This entry records the search for a crystal, among 10 crystals that contain manganese, with a degree of spin polarisation near the Fermi level of 31.6 %, within 3.0 %. The degree of spin polarisation near the Fermi level is calculated with PBEsol in Quantum ESPRESSO, one candidate at a time.

The values of the mean atomic mass, known beforehand for all candidates, are given in the table below.

```
candidate  structure  mean atomic mass (u)
MnFeNi2       P4/mmm                 57.04
MnCoNi6       P4/mmm                 58.25
Mn2FeCo       P4/mmm                 56.16
MnCrF4          Cmmm                 30.49
MnAl3O6           R3                 23.19
Mn2FePd       P4/mmm                 68.04
MnCoSb4         P2/m                100.15
Mn2FeNi       P4/mmm                 56.10
BaSrMn2O6     P4/mmm                 43.08
Mn3TeO6           R3                 38.84
```

Among crystals that contain manganese, earlier results indicate that a higher mean atomic mass mostly goes with a lower degree of spin polarisation near the Fermi level. The choice of candidates follows this trend.

The initial calculation, for MnCrF4, returns 100.0 %.

With the value too high, Mn2FePd is chosen next for its higher mean atomic mass of 68.04 u. The calculation returns 53.2 %.

That is too high, so the next candidate has a higher mean atomic mass: MnCoSb4, at 100.15 u. It gives 33.7 %.

The result is within the tolerance, and the search ends with this crystal.